Which of 14 crystals that contain lanthanum has a formation energy of -3.10 eV/atom, within 0.10 eV/atom? To answer this, candidates are calculated one after another with PBE in Quantum ESPRESSO.

The volume per atom of each candidate is known from earlier calculations and is listed in the table below.

\begin{tabular}{lrr}
\hline
candidate & structure & volume per atom (Å³) \\
\hline
LaYS3 & P3m1 & 25.2 \\
CaLa2TiO6 & R-3 & 13.9 \\
La2YScO6 & P-3m1 & 16.5 \\
LaAlSi & I4\_1md & 22.9 \\
LiLaHf3PbO9 & P3m1 & 14.4 \\
LaBi3 & Cu3Au type & 31.7 \\
Li2La & P6/mmm & 26.7 \\
La4Hf3TiO14 & R-3m & 14.1 \\
LaRu2P2 & I4/mmm & 17.8 \\
LaYO3 & P3m1 & 15.3 \\
LaFeSe3 & cubic perovskite & 22.7 \\
La3Se2S & Immm & 27.4 \\
La2Cu2Ag & P4/mbm & 23.6 \\
KLaZr2O6 & Pmm2 & 14.5 \\
\hline
\end{tabular}

Among crystals that contain lanthanum, a larger volume per atom has mostly come with a higher formation energy in earlier results. The search used this to decide which candidate to try.

1. We start with La3Se2S, which gives a formation energy of -2.04 eV/atom.
2. The value lies above the target. The next candidate, LaFeSe3, has a smaller volume per atom of 22.7 Å³ and gives -0.86 eV/atom.
3. The result for LaFeSe3 moved away from the target, against the rule of thumb, so the volume per atom is not all that counts. The search continues. Since the value is too high, the next candidate is CaLa2TiO6, with a smaller volume per atom of 13.9 Å³. Its result is -3.26 eV/atom.
4. From a straight line through the last two results, the target should lie at a volume per atom of about 14.5 Å³. KLaZr2O6, at 14.5 Å³, is the nearest of those left and gives -3.20 eV/atom.

This crystal meets the target within the tolerance, which ended the search after four runs.